Adjusting share of Sn replaced by Ge to reach a target lattice parameter a for YMn6Sn6 (P6/mmm)

This section determines the share of Sn replaced by Ge for which the lattice parameter a of YMn6Sn6 (P6/mmm) is 5.5405 Å within 0.0200 Å. All runs use MACE-MPA-0 in MACE 0.3.16. Runs are available at 0, 16.7, 66.7, 83.3 and 100 % and at no intermediate or further settings.

The first calculation is done at 66.7 % and gives 5.2988 Å. Too low a value was obtained. With only one run the direction is unknown, so a second one is done at 16.7 %. It gives 5.5035 Å.

Drawing a straight line through the last two points puts the target near 8 %. The run at 0 %, the nearest available setting, gives 5.5519 Å. This is within the tolerance, so the search ends after three runs.